The pressure needed for a target density in TaCu3As2I2 (Cmm2)

Goal: find the pressure that brings the density of TaCu3As2I2 (Cmm2) to 6.664 g/cm³, give or take 0.050 g/cm³. Method: PET-MAD-S 1.6, code: UPET. Only 0, 1.5, 3 and 6 GPa are available as settings for a run.

We start at 0 GPa and get 6.341 g/cm³.

The current result is too low. It helps to recall that pressure raises the density. Following that, we moved to 3 GPa, with a result of 6.933 g/cm³.

The linear estimate from the two latest results is about 1.6 GPa. At 1.5 GPa, the nearest available setting, the result is 6.659 g/cm³.

That is close enough to 6.664 g/cm³ to count, so the search ends after three runs.